Target: a product of resistivity and mean free path of 70.3 ×10⁻¹⁶ Ω m² for LuAuGe (P6_3mc), within 0.9 ×10⁻¹⁶ Ω m². I vary the pressure and calculate with PBEsol, using VASP. I have no settings other than 0, 4, 8 and 12 GPa to work with.

First run, at 0 GPa: 79.5 ×10⁻¹⁶ Ω m². Since the first run sat at an extreme setting and gave too high a value, only one direction is left to search. The next run used 4 GPa. It gave 69.9 ×10⁻¹⁶ Ω m². This result is within the tolerance, so no further runs are needed. Interpolating between runs, I expect exactly 70.3 ×10⁻¹⁶ Ω m² at about 3.83 GPa.